The search covers 15 crystals that contain strontium for a shear modulus of 10.50 GPa, within 2.00 GPa. Each candidate is run separately with PET-OMAD-S in UPET 0.3.1. Each candidate's mean nearest-neighbour distance, taken from earlier calculations:

```
candidate       structure  mean nearest-neighbour distance (Å)
Sr2HgH6            I4/mmm                                2.144
SrMg            CsCl type                                3.572
BaSrPd4P4            C2/m                                2.539
BaSrAl8            P4/nmm                                2.806
Sr3PbS4             Pm-3m                                2.978
BaSr2Al3Ge3H3          R3                                2.130
Sr2H2BrCl            P4mm                                2.671
BaSr            CsCl type                                4.157
NaSrP               P-62m                                2.988
Sr2CuWSe6           Fm-3m                                2.654
BaSrBi6            P4/mmm                                3.520
Sr3Ca          Cu3Au type                                4.103
SrTl            CsCl type                                3.488
BaSr3O4             Pm-3m                                2.619
SrAl2Si2            P-3m1                                2.643
```

Since a larger mean nearest-neighbour distance has mostly meant a lower shear modulus for crystals that contain strontium in earlier results, the next candidate is picked by its mean nearest-neighbour distance.

First up is BaSr3O4, at 50.16 GPa.

To come down, the next choice is BaSr, whose mean nearest-neighbour distance of 4.157 Å is larger. It gives 5.44 GPa.

The linear estimate from the last two results is a mean nearest-neighbour distance of about 3.983 Å. The closest remaining candidate is Sr3Ca, at 4.103 Å: 6.99 GPa.

Since the result falls short of the target, the next candidate is chosen with a smaller mean nearest-neighbour distance. This is SrMg, with a mean nearest-neighbour distance of 3.572 Å, and its calculation yields 11.81 GPa.

This crystal fits the target, so the search stops here.